For Mg (hcp), we look for the pressure that gives a volume per atom of 22.03 Å³ (within 0.04 Å³). Calculations with PBE in VASP will tell us. The available settings are 0, 0.5, 1 and 1.5 GPa. No values in between can be computed here.

The first run is at 0 GPa. It gives 22.89 Å³. So far the value is too high. Since pressure lowers the volume per atom, the search moves to 0.5 GPa. That run gives 22.58 Å³. Draw a straight line through the last two runs. It reaches the target at about 1.39 GPa. The nearest available setting is 1.5 GPa. It gives 22.03 Å³. The result lies within the tolerance. The search is over after three runs.

For reference, the next table repeats each run from the text above, in the sequence in which the runs were carried out.

```
pressure (GPa)  volume per atom (Å³)
0                              22.89
0.5                            22.58
1.5                            22.03
```